I looked for a crystal among 11 crystals that contain cadmium with a Debye temperature of 348 K, within 10 K, calculating the Debye temperature for one candidate at a time with MACE-MPA-0 in MACE 0.3.16.

Each candidate's mean atomic mass is known in advance, as shown in the table below.

```json
[
  {"candidate": "Al2Cd3HgPd2", "structure": "Pm", "mean atomic mass (u)": 100.6},
  {"candidate": "Sc4ZnCdO8", "structure": "R3m", "mean atomic mass (u)": 34.7},
  {"candidate": "MgGa4CdO8", "structure": "R3m", "mean atomic mass (u)": 38.8},
  {"candidate": "AlCdNO", "structure": "Pmc2_1", "mean atomic mass (u)": 42.3},
  {"candidate": "GaCd2CuTe4", "structure": "Cm", "mean atomic mass (u)": 108.6},
  {"candidate": "AlCdCoRu", "structure": "P4mm", "mean atomic mass (u)": 74.8},
  {"candidate": "ZnCd2HgSe4", "structure": "Pm", "mean atomic mass (u)": 100.8},
  {"candidate": "MnCdTeSe", "structure": "I-4m2", "mean atomic mass (u)": 93.5},
  {"candidate": "ZnCd2CuGe2O8", "structure": "Pm", "mean atomic mass (u)": 44.8},
  {"candidate": "MgCdGe2As4", "structure": "P222_1", "mean atomic mass (u)": 72.7},
  {"candidate": "Zn3CdSiSnO8", "structure": "R3m", "mean atomic mass (u)": 41.7}
]
```

For crystals that contain cadmium, earlier calculations show that the Debye temperature mostly falls as the mean atomic mass rises: a higher mean atomic mass usually comes with a lower Debye temperature. This guided my choice.

Starting with Sc4ZnCdO8, I obtain 476 K. Because this is too high, I picked MgCdGe2As4 next, with a higher mean atomic mass (72.7 u). The calculation yields 232 K. The value is below the target. Moving to a lower mean atomic mass, I calculated ZnCd2CuGe2O8, whose mean atomic mass is 44.8 u, and found 351 K. The search therefore ends here, with this crystal as the one sought.